### The surface energy of films that contain vanadium: finding a match to a target

Which of 14 films that contain vanadium has a surface energy of 0.67 J/m², within 0.10 J/m²? The surface energy is calculated with PBEsol in the unnamed plane-wave code, one candidate at a time.

The mean nearest-neighbour distance of the candidates, taken from earlier calculations, is listed below.

```
candidate        crystal structure    film  mean nearest-neighbour distance (Å)
V8N(100)                  P4_2/mnm   4.3 Å                                 2.14
VGe2(11-20)                 P6_222   8.7 Å                                 2.53
VNi2(100)                     Immm   7.5 Å                                 2.38
V3Al2WC2(11-20)               P3m1   7.3 Å                                 2.13
VRh8(110)                   I4/mmm  11.3 Å                                 2.59
HfVN2(11-20)                 P-6m2   5.9 Å                                 1.99
V8Pt(101)                   I4/mmm   5.7 Å                                 2.41
NbVO4(100)                    Imm2   3.9 Å                                 1.83
VCrAs2(010)                 Pmc2_1  12.3 Å                                 2.36
ScVO4(001)                  I4_1/a  13.2 Å                                 1.79
Mg4VO5(001)                   I4/m   4.2 Å                                 2.10
TiVO4(100)                 P-42_1m   4.6 Å                                 1.79
TaVC2(110)                  P4/mmm   6.5 Å                                 2.08
Nb2VSi6(001)                  C222  19.5 Å                                 2.52
```

Earlier results for films that contain vanadium show that those with a larger mean nearest-neighbour distance mostly have a higher surface energy. This guides the choice.

1. The first result, for V8Pt(101), is 3.01 J/m².
2. The value is too high, so ScVO4(001) is tried next for its smaller mean nearest-neighbour distance of 1.79 Å. It gives 0.63 J/m².

This crystal is the one looked for, found after two runs.